**Finding the biaxial strain in the (100) plane at which FeCoNiPt (P2/m) reaches a chosen volume per atom**

This part asks at which biaxial strain in the (100) plane the volume per atom of FeCoNiPt (P2/m) comes to 12.28 Å³, with a tolerance of 0.03 Å³. To answer this, calculations were run with PET-OMat-S in UPET. Only a fixed set of settings is available for the runs, namely -1, 0, +1 and +2 %.

Starting at +1 %, the calculated value is 12.64 Å³.

The current result is too high. From physics it is known that stretching a crystal usually gives it more volume. Following this, the next run used 0 % and gave 12.47 Å³.

A straight line through the last two runs reaches the target at about -1.1 %. The nearest setting available is -1 %, which gives 12.30 Å³.

Since this lies within the tolerance, no further runs are needed.